### The Young's modulus of crystals of space group P4/nmm: a search for a given value

To identify which of 10 crystals of space group P4/nmm reaches a Young's modulus of 149.73 GPa within 8.00 GPa, the Young's modulus is calculated candidate by candidate with SevenNet-0 as implemented in SevenNet. For each candidate, the formation energy obtained in earlier calculations is given in the table below.

| candidate | formation energy (eV/atom) |
|---|---|
| InAuBi | -0.14 |
| CaTiBePb2 | 0.00 |
| ThSbSe | -1.28 |
| NbWC | -0.39 |
| ZrHfN2 | -1.75 |
| ZrMoN2 | -0.94 |
| MgHgBi | -0.11 |
| MnAlSi | -0.38 |
| ThSbTe | -1.07 |
| ThSbS | -1.39 |

For crystals of space group P4/nmm, it is known from earlier results that the Young's modulus is mostly lower where the formation energy is higher. This relation served as a guide in the search. The first candidate is ThSbSe, for which a Young's modulus of 60.23 GPa is obtained. This result is too low, so a crystal with a lower formation energy is taken next: ZrHfN2, with a formation energy of -1.75 eV/atom. It gives 248.90 GPa. The last two results, joined by a straight line, indicate a formation energy of approximately -1.50 eV/atom. The candidate closest to this, ThSbS (-1.39 eV/atom), gives 74.80 GPa. After three runs, the search was concluded without a match. A formation energy between -1.75 eV/atom and -1.39 eV/atom is indicated for the sought crystal by the guiding rule and the data collected, but no untried candidate lies within that range. The nearest result was that of ThSbS, 74.80 GPa.